## Setting the biaxial strain in the (001) plane to reach a chosen maximum atomic spin moment in MnB (Cmcm)

The task is to set the biaxial strain in the (001) plane so that the maximum atomic spin moment of MnB (Cmcm) is 2.74 μB, give or take 0.01 μB. We use HSE06 calculations in the unnamed plane-wave code. The relaxation of the structures was done beforehand, with PBEsol. Only the following settings are possible for the runs: 0, +1, +2 and +3 %.

The first run is at 0 %. It gives 2.63 μB. The search started at one end of the range, and the result was too low. That leaves only the settings on one side. I chose +2 % for the next run. The result was 2.75 μB. This is within the tolerance of the target, so the search ends.